So here's the problem: for Ge7TeSe6 (C2/m), what pressure gives a lattice parameter c of 9.5678 Å, to within 0.0100 Å? We'll work it out with LDA calculations in CP2K 2026.2. We can only run the calculation at a fixed set of settings, namely 0, 1.5, 3 and 4.5 GPa.

So first we try 3 GPa. That gives 9.5095 Å. The value so far is too low. We know that pressure usually shortens the lattice parameters, so the next setting should lie on the side that corrects this. That points to 0 GPa, which gives 9.6410 Å. If we draw a straight line through the last two runs, it reaches the target at about 1.7 GPa. The nearest setting we can use is 1.5 GPa, and that gives 9.5728 Å. Since this is within the tolerance of the target value, there is no need for another run.